### Strain along [010] under uniaxial stress as a control parameter for the minimum direct gap of Ga3InO6 (Cm)

The minimum direct gap of Ga3InO6 (Cm) was calculated with CP2K 2026.2 at the PBE+D3(BJ) level for several values of the strain along [010] under uniaxial stress, until a value of 1.577 eV was reached within 0.006 eV. The atomic positions and cell parameters had been optimized with PBE before these calculations were performed. Runs can be performed only at the settings 0, +0.75, +1.5 and +2.25 %, and no intermediate values are accessible.

A value of 1.610 eV resulted from the initial run at 0 %. The first run sat at the edge of the available settings and exceeded the target. The search therefore moved inward to +1.5 %, where the result was 1.537 eV. From a straight line through the two most recent points, the target is expected at about +0.68 %. The run at +0.75 %, the nearest available setting, yielded 1.574 eV. Agreement within the tolerance was thereby reached after three runs, and the search was ended.